Searching crystals of space group Pmc2_1 for a crystal with a given mean nearest-neighbour distance

Among 15 crystals of space group Pmc2_1, the search looks for one with a mean nearest-neighbour distance of 2.0699 Å, within 0.0200 Å. Each candidate is calculated separately with PBEsol in GPAW. The known mean atomic mass of the candidates is as follows.

| candidate | mean atomic mass (u) |
|---|---|
| MgCdSe2 | 73.7 |
| ScVSi2 | 38.0 |
| LiTeH | 45.2 |
| NiPtSi2 | 77.5 |
| CoPtSiGe | 88.7 |
| BaTi2PbO6 | 53.6 |
| AlBN2 | 16.5 |
| ZrHfPdPtSi2 | 104.6 |
| Fe2SeS | 55.7 |
| ZrRuSi2 | 62.1 |
| Ti2SeS | 51.7 |
| HfTiSi2 | 70.6 |
| NiIrSiGe | 87.9 |
| AlBP2 | 24.9 |
| YTaSiGe | 92.6 |

In crystals of space group Pmc2_1, the mean nearest-neighbour distance is mostly larger when the mean atomic mass is higher, as earlier results show. The search uses this trend to pick candidates.

The search starts with YTaSiGe, which gives 2.6135 Å. Since the value is above the target, a crystal with a lower mean atomic mass is chosen next. This is ScVSi2, at 38.0 u, and it gives 2.4759 Å. With the value too high, AlBN2 follows, with a lower mean atomic mass of 16.5 u. It yields 1.6572 Å. Drawing a straight line through the last two results places the target near a mean atomic mass of 27.3 u. Next is AlBP2 (24.9 u), which gives 2.0792 Å. With this value inside the tolerance, the crystal is the one sought, and the workflow finishes after four runs.